### Screening of crystals that contain indium for a target band gap

This section searches 8 crystals that contain indium for a band gap of 1.376 eV within 0.060 eV, calculating one candidate at a time with PW91 in Quantum ESPRESSO. Before these calculations, the structures were relaxed with PBE. The following table lists the candidates together with the mean atomic mass of each, already known.

| candidate | structure | mean atomic mass (u) |
|---|---|---|
| InAu7O4 | C2/m | 129.80 |
| Al2In2SbAsP2 | Pmm2 | 67.78 |
| GaInSb2 | P-4m2 | 107.02 |
| CaIn2SbP | P6_3mc | 84.49 |
| Sc5InN6 | C2/m | 35.30 |
| ZrInCuBi | P4/nmm | 119.64 |
| Sc3GaIn2N6 | R3 | 43.19 |
| In2PN | P3m1 | 68.66 |

Within crystals that contain indium, those with a higher mean atomic mass have in earlier results mostly shown a smaller band gap. The next candidate is chosen with this in mind. In2PN is calculated first and gives 0.000 eV. The value lies below the target. Choosing a lower mean atomic mass, the next candidate is Sc3GaIn2N6 at 43.19 u, giving 1.558 eV. The value lies above the target. Choosing a higher mean atomic mass, the next candidate is Al2In2SbAsP2 at 67.78 u, giving 0.490 eV. The three runs made did not yield the wanted crystal. Its mean atomic mass is expected to lie between 43.19 u and 67.78 u, an estimate based on the results so far and on the rule that directed the search. Every untried candidate lies outside this interval. The closest value obtained was 1.558 eV, for Sc3GaIn2N6.